Finding a wanted surface energy among films with (001) faces that contain oxygen

The task is to identify, from 9 films with (001) faces that contain oxygen, a crystal whose surface energy equals 2.01 J/m² within 0.05 J/m². I proceed candidate by candidate, calculating the surface energy with rigid-ion Morse in LAMMPS. From earlier calculations, the mean nearest-neighbour distance of each candidate is already known. I list these values in the following table.

\begin{tabular}{lrrr}
\hline
candidate & crystal structure & film & mean nearest-neighbour distance (Å) \\
\hline
Ba2SnO4(001) & I4/mmm & 19.9 Å & 2.2598 \\
Mg5Zn2O7(001) & C2/m & 13.2 Å & 2.0455 \\
Al2O3(001) & C2/m & 10.9 Å & 1.7149 \\
LiScO2(001) & P4\_12\_12 & 8.2 Å & 1.9786 \\
Al4SiO8(001) & C2/m & 22.1 Å & 1.7256 \\
ZnSn2O5(001) & Cmcm & 15.4 Å & 1.9651 \\
NiO(001) & rock salt & 12.6 Å & 2.0903 \\
Si3GeO8(001) & Immm & 9.2 Å & 1.7437 \\
Mg2ZnO3(001) & Immm & 18.1 Å & 2.0755 \\
\hline
\end{tabular}

For films with (001) faces that contain oxygen, previous results indicate that the surface energy is mostly lower when the mean nearest-neighbour distance is larger. This tells me which candidate to take next. I began with Al4SiO8(001), for which the surface energy comes out as 2.61 J/m². Too high. The next choice is therefore ZnSn2O5(001), with a larger mean nearest-neighbour distance of 1.9651 Å. Its result is 2.00 J/m². This crystal is the one sought, and two runs were enough to find it.